The question is at which biaxial strain in the (001) plane the density of Sc3InN4 (Cmmm) reaches 5.433 g/cm³, within 0.020 g/cm³. Calculations with PET-OMat-S in UPET answer it. Runs are possible only at the following settings: -2.4, -1.2, 0, +1.2 and +2.4 %.

The first setting is 0 %. It yields 5.332 g/cm³. The last result was too low. It follows from physics that stretching a crystal usually lowers its density. The search accordingly proceeds to −2.4 %. The run gives 5.526 g/cm³.

A linear estimate from the last two runs gives about −1.2 %. The closest setting available is −1.2 %. The run there gives 5.429 g/cm³. The tolerance is met. The search concludes with three runs in total.

The following table gives every run described so far. The rows follow the order in which the runs were made.

| strain (%) | density (g/cm³) |
|---|---|
| 0 | 5.332 |
| −2.4 | 5.526 |
| −1.2 | 5.429 |